**Matching a target minimum direct gap within a set of crystals of three elements**

Among 13 crystals of three elements, one with a minimum direct gap of 9.55 eV ± 0.09 eV is sought. Each candidate is calculated in turn, using G0W0@r2SCAN in VASP. Geometry relaxation was done separately, with r2SCAN. The mean atomic mass of each candidate is already known:

| candidate | structure | mean atomic mass (u) |
|---|---|---|
| CaWSe4 | I4_1/a | 90 |
| Ga2AsP | Cm | 61 |
| AlGa2P3 | I-4m2 | 43 |
| PtSnSe4 | Imma | 105 |
| Zn3HgS4 | P3m1 | 66 |
| TiInAu | half-Heusler | 120 |
| B5SbAs4 | R3m | 48 |
| Zr2CN4 | P-3m1 | 36 |
| Cd2PbSe3 | P3m1 | 111 |
| LiAlO2 | I4_1/amd | 16 |
| In7As3P4 | R3m | 82 |
| Cd2SeS | I-42d | 84 |
| PbZrO3 | cubic perovskite | 69 |

Among crystals of three elements, a higher mean atomic mass mostly goes with a smaller minimum direct gap, according to earlier results. The search uses this.

Starting with Cd2SeS, the calculation gives 1.83 eV.

Below target. LiAlO2, whose mean atomic mass is lower at 16 u, gives 9.59 eV.

This is the crystal that was sought. The search ends.